Tuning the density of SrLi2SiO4 (P3_121) by pressure

The target is a density of 3.84 g/cm³ for SrLi2SiO4 (P3_121), with a tolerance of 0.02 g/cm³. The setting varied is pressure, and each point is calculated with rigid-ion Morse in LAMMPS 22 Jul 2025. Only 0, 5, 10 and 15 GPa can be used as settings for the runs.

Starting from 0 GPa gives 3.45 g/cm³. The value so far is too low. Since pressure raises the density, the next run uses 10 GPa, which gives 3.74 g/cm³. A linear estimate from the last two points gives about 13.4 GPa. The closest setting available, 15 GPa, gives 3.85 g/cm³. That matches the target of 3.84 g/cm³ within the tolerance, and the search stops here.